### A target density among crystals of space group Cmc2_1

The task is to find, among 14 crystals of space group Cmc2_1, a crystal whose density is 6.8 g/cm³ to within 0.2 g/cm³. Candidates are computed one by one with HSE06 in the unnamed plane-wave code. We already have the mean atomic mass for all candidates. These values are listed here.

| candidate | mean atomic mass (u) |
|---|---|
| Ag2SnTe2Se | 111.44 |
| Cu2GeSe2S | 64.95 |
| Ga3SbN2 | 59.82 |
| NbBiO4 | 60.98 |
| TaZn2N3 | 58.96 |
| Cu2SiS3 | 41.89 |
| Ga3PN2 | 44.69 |
| Ag2SiTe3 | 104.44 |
| MoP2 | 52.63 |
| HC2N3 | 11.18 |
| WP2 | 81.93 |
| Ge2Sb2O | 80.96 |
| Ge2N2O | 37.85 |
| CdHg2Se2S | 117.27 |

We choose with a rule drawn from earlier results for crystals of space group Cmc2_1: a higher mean atomic mass mostly means a higher density.

We start with Ag2SiTe3, whose density comes out as 5.7 g/cm³. Too low. The next candidate, CdHg2Se2S, has a higher mean atomic mass (117.27 u) and gives 6.9 g/cm³. Since the result lies within the tolerance, this is the crystal sought and no further candidates need checking.